The aim is to identify, from 13 films with (10-10) faces, a crystal whose surface energy equals 1.0 J/m² with a tolerance of 0.1 J/m². Candidates are calculated one after another with MACE-MPA-0+D3(BJ) in MACE. The candidates are listed below together with their mean nearest-neighbour distance, as obtained in earlier calculations.

```json
[
  {"candidate": "Mg5ZnO6(10-10)", "crystal structure": "P31m", "film": "9.9 Å", "mean nearest-neighbour distance (Å)": 1.9447},
  {"candidate": "InP(10-10)", "crystal structure": "wurtzite", "film": "14.6 Å", "mean nearest-neighbour distance (Å)": 2.5335},
  {"candidate": "MgS(10-10)", "crystal structure": "P6_3mc", "film": "7.0 Å", "mean nearest-neighbour distance (Å)": 2.3883},
  {"candidate": "AlInO3(10-10)", "crystal structure": "P6_3/mmc", "film": "11.3 Å", "mean nearest-neighbour distance (Å)": 1.9202},
  {"candidate": "BaNaP(10-10)", "crystal structure": "P-62m", "film": "13.6 Å", "mean nearest-neighbour distance (Å)": 3.0088},
  {"candidate": "HfSiO4(10-10)", "crystal structure": "P6_3mc", "film": "5.1 Å", "mean nearest-neighbour distance (Å)": 1.6985},
  {"candidate": "SiO2(10-10)", "crystal structure": "P3_121", "film": "5.7 Å", "mean nearest-neighbour distance (Å)": 1.5914},
  {"candidate": "Al3In3Sb2AsP3(10-10)", "crystal structure": "P31m", "film": "18.9 Å", "mean nearest-neighbour distance (Å)": 2.4891},
  {"candidate": "Cs2ScCoBr6(10-10)", "crystal structure": "P-3m1", "film": "6.6 Å", "mean nearest-neighbour distance (Å)": 2.8463},
  {"candidate": "RhAgO2(10-10)", "crystal structure": "P6_3/mmc", "film": "10.6 Å", "mean nearest-neighbour distance (Å)": 2.0410},
  {"candidate": "YAuO2(10-10)", "crystal structure": "P6_3/mmc", "film": "15.3 Å", "mean nearest-neighbour distance (Å)": 2.0856},
  {"candidate": "InCuO2(10-10)", "crystal structure": "R-3m", "film": "3.8 Å", "mean nearest-neighbour distance (Å)": 1.9349},
  {"candidate": "GaSb(10-10)", "crystal structure": "wurtzite", "film": "3.8 Å", "mean nearest-neighbour distance (Å)": 2.6511}
]
```

Among films with (10-10) faces, previous calculations show that a larger mean nearest-neighbour distance generally accompanies a lower surface energy. The selection is informed by this correlation.

For the first candidate, Cs2ScCoBr6(10-10), the calculated surface energy is 0.2 J/m².

As this falls short of the target, a crystal with a smaller mean nearest-neighbour distance is chosen next: YAuO2(10-10), with 2.0856 Å, which gives 1.0 J/m².

Agreement with 1.0 J/m² is achieved within the tolerance, identifying this crystal as the one sought.